Point defects in crystals that contain oxygen: selection by change in volume per atom

Calculations with PBE+D3(BJ) in the unnamed plane-wave code are made for one candidate after another, to find which of 13 point defects in crystals that contain oxygen has a change in volume per atom of 3.84 % within 0.20 %. The distance to the site's neighbours of every candidate is known from previous calculations and is tabulated as follows.

```
candidate    crystal structure                      defect  mean distance to neighbours (Å)
Zn3Pb5O8                  P4mm  Sb-doped, cell of 32 atoms                           2.1164
AsPO4                     Pnma  Ge-doped, cell of 48 atoms                           1.7673
SnO                     Pmn2_1  Cl-doped, cell of 32 atoms                           2.8090
Te6Br2O11                 Cmcm  Al-doped, cell of 38 atoms                           1.7860
Sr3Fe2Br2O5             I4/mmm  Cd-doped, cell of 24 atoms                           2.1762
Bi2SeO5                   Aem2  Sn-doped, cell of 32 atoms                           1.9964
CdSn2O3                   C2/m  Cl-doped, cell of 36 atoms                           2.8539
ZnSn3O4                   Pmm2  Cl-doped, cell of 32 atoms                           2.3427
CrO3                      Ama2   V-doped, cell of 32 atoms                           1.7296
Sn2PbO3                 P2_1/m  Bi-doped, cell of 24 atoms                           2.2651
NbWO4                    P-6m2  Bi-doped, cell of 24 atoms                           2.5838
Bi2SO5                    Aem2  Sn-doped, cell of 32 atoms                           2.5642
NbI2O                       C2                    12.5% Ta                           1.9429
```

Among point defects in crystals that contain oxygen, a larger distance to the site's neighbours has in earlier results mostly gone with a larger change in volume per atom. The search makes use of this.

First, Sb-doped Zn3Pb5O8 is calculated, giving 0.09 %.

Since the result is too low, Sn-doped Bi2SO5 is chosen next for its larger distance to the site's neighbours of 2.5642 Å. The result is 0.18 %.

The result falls short of the target, so the search turns to a larger distance to the site's neighbours. With Cl-doped CdSn2O3, whose distance to the site's neighbours is 2.8539 Å, the value is 3.74 %.

This lies within the tolerance of the target, and the crystal is the one looked for. The search ends after three runs.